The Young's modulus of crystals that contain nitrogen and the search for a match

Calculations with PET-OMat-S, run in UPET, are used here to find which of 15 crystals that contain nitrogen has a Young's modulus of 131.8 GPa, within a tolerance of 20.0 GPa, testing one candidate at a time. The table below gives the formation energy for each candidate, taken from earlier calculations.

```
candidate      structure  formation energy (eV/atom)
TaNbN2              Fdd2                     −1.1771
Ta5NbC2N4           Imm2                     −0.8960
Al5Ga2InAs2N6       Imm2                     −0.5988
ZrNb3C2N2           P3m1                     −0.9101
TiWN              Pmn2_1                     −0.8599
Nb4CrN5           I4/mmm                     −0.8555
ScAl4Ga3N8          R-3m                     −0.8537
HfTi2Nb2C2N3        Imm2                     −1.1681
AlFe6BiN2          Fm-3m                      0.0156
Y3Sc2Al2N7           R3m                     −1.5319
Cu4SeC4S3N4          R3m                      0.1168
Ta3Nb2VN6             Pm                     −1.1663
Hf2CrMoN4           P4mm                     −1.0836
Sc5C3N            P6_3mc                     −0.6798
Ti3Nb2VN6           Amm2                     −1.3667
```

Previous results for crystals that contain nitrogen point to a pattern. Those with a higher formation energy tend to have a lower Young's modulus, and this pattern steers the search.

1. We start with Al5Ga2InAs2N6. Its Young's modulus is 153.1 GPa.
2. The result is above the target. Turning to a crystal with a higher formation energy, we pick AlFe6BiN2 (0.0156 eV/atom) and get 145.7 GPa.

The target of 131.8 GPa has now been reached closely enough, and this crystal ends the search after two runs.